Which of 9 crystals that contain tin has a volume per atom of 20.963 Å³, to within 0.500 Å³, is determined by calculating one candidate after another with r2SCAN in GPAW.

The mean atomic mass of each candidate is already known and is listed in the following table.

| candidate | mean atomic mass (u) |
|---|---|
| Si2Ge3Sn2C (Pmm2) | 65.4 |
| SnAs (rock salt) | 96.8 |
| MnCu2Sn (Cmcm) | 75.2 |
| Sn2SeS3 (Imm2) | 68.8 |
| SrSn2Sb2 (P-3m1) | 113.7 |
| GeSnN2 (Ima2) | 54.8 |
| Ge3Sn (P-6m2) | 84.1 |
| SnPb3C2 (P-3m1) | 127.4 |
| Hf2SiSnO8 (Pm) | 52.6 |

Among crystals that contain tin, earlier results indicate that the volume per atom is mostly larger where the mean atomic mass is higher. This trend was used in selecting candidates.

The calculation for Sn2SeS3, chosen as the first candidate, gives 24.483 Å³. With the result above the target, GeSnN2 is selected next for its lower mean atomic mass of 54.8 u. This yields 13.911 Å³. The straight line through the latest two results reaches the target near a mean atomic mass of 64.1 u. Si2Ge3Sn2C, whose mean atomic mass of 65.4 u is the closest of the remaining candidates, is calculated next and gives 21.311 Å³. As this value lies within the tolerance of the target, the search among the crystals was concluded with this candidate.